Which of 10 crystals that contain tin has a volume per atom of 22.69 Å³, to within 0.40 Å³? To answer this, candidates are calculated one after another with rev-vdW-DF2, using VASP 6.6.1. The mean atomic mass of each candidate is already known and is listed in the following table.

```
candidate,mean atomic mass (u)
ZrVSnS6 (P3m1),50
SnS (P4/nmm),75
VSn2S6 (P-3m1),53
Sn2C3 (R3m),55
Si3GeSnC3 (R3m),39
HfSnS4 (P3m1),71
NbSnSe3S (P3m1),80
PtSnTe4 (P2/m),137
SnPbO3 (P4mm),75
SnC (rock salt),65
```

Within crystals that contain tin, earlier results suggest that the volume per atom is mostly larger where the mean atomic mass is higher. The candidates are chosen with this in mind.

The first candidate is VSn2S6, whose volume per atom comes out as 21.13 Å³.

As the value is too low, the search moved to a higher mean atomic mass, taking SnC (65 u). The outcome was 13.71 Å³.

Contrary to the guiding tendency, SnC led away from the target, which suggests that factors other than mean atomic mass play a part. Further candidates are examined below. Since the value falls short of the target, the next candidate was chosen with a higher mean atomic mass. This is PtSnTe4, at 137 u, and the result was 27.85 Å³.

The last result is too high, so a crystal with a lower mean atomic mass was taken next: NbSnSe3S, with a mean atomic mass of 80 u. It gave 22.64 Å³.

This identifies the crystal sought, and no further candidates need to be examined.